Our aim is to find the biaxial strain in the (0001) plane at which CrAgS2 (R3m) has a density of 5.265 g/cm³, within 0.010 g/cm³. To this end we carry out a series of PBEsol calculations in the unnamed code. Here the choice is limited: a run can be performed at -2, -1, 0, +1 and +2 %, and at no other setting.

The first run, at 0 %, gives 5.334 g/cm³. To correct a value that is too high, we use the fact that stretching a crystal usually lowers its density. It points to +2 % as the next setting, for which we find 5.207 g/cm³.

Fitting a straight line to the last two points, we expect the target at about +1.1 %, so the next run is at +1 %, the nearest available setting. It yields 5.270 g/cm³. This meets the target of 5.265 g/cm³ within the tolerance, which brings the search to an end.